## Finding the pressure that gives Zr4GeO10 (I4/mmm) a chosen volume per atom

My aim was to find the pressure for which the volume per atom of Zr4GeO10 (I4/mmm) comes to 9.912 Å³ with an accuracy of 0.030 Å³. I did this with PET-OMAD-S in UPET. Only 0, 4, 8, 12 and 16 GPa could be used as settings in my runs.

The first calculation was at 0 GPa, and the result was 10.524 Å³.

Because pressure lowers the volume per atom, and my value was too high, I tried 4 GPa next and obtained 10.359 Å³.

Using the last two runs for a linear estimate, I expected the target at roughly 14.8 GPa. At 16 GPa, the closest setting I had, the result was 9.925 Å³.

Because this result is within the tolerance of the target, I did not need any further runs.